Among 14 crystals of space group Pm, we look for a band gap of 1.46 eV, allowing a tolerance of 0.10 eV. The band gap is computed with HSE06@PBE in GPAW 26.7.0, one candidate at a time. Relaxation of the crystal structures had been carried out earlier, with LDA.

For all candidates, the mean atomic mass is known in advance, as given in the following table.

```
candidate    mean atomic mass (u)
Na2TeH2O                     31.9
Na2H2SO                      16.0
Hg4ICl7                      98.1
Al2In2SbAs3                  78.8
AlInAsP                      61.9
Mg3Cd4HgSe8                  84.7
GaIn5P6                      69.1
Zn3BeCd4Se8                  80.4
HfSi2N4                      41.5
YAlGa2As4                    69.4
MgZnCd4S6                    61.0
AlInSbP                      73.6
YAlGa2P4                     47.4
YAlGa2N4                     38.9
```

Earlier results for crystals of space group Pm show that those with a higher mean atomic mass mostly have a smaller band gap. This tendency guides the choice among the candidates. The first candidate is YAlGa2N4, with a band gap of 2.96 eV. This is too high, so a crystal with a higher mean atomic mass comes next: AlInSbP, whose mean atomic mass is 73.6 u. It gives 0.83 eV. From the last two results, a linear estimate suggests a mean atomic mass of about 63.3 u. We therefore calculate AlInAsP, whose mean atomic mass of 61.9 u is the closest left, and obtain 1.67 eV. With the result above the target, we continue with GaIn5P6, whose mean atomic mass is higher at 69.1 u. It gives 1.52 eV. The search thus ends with this crystal, which meets the target within the tolerance.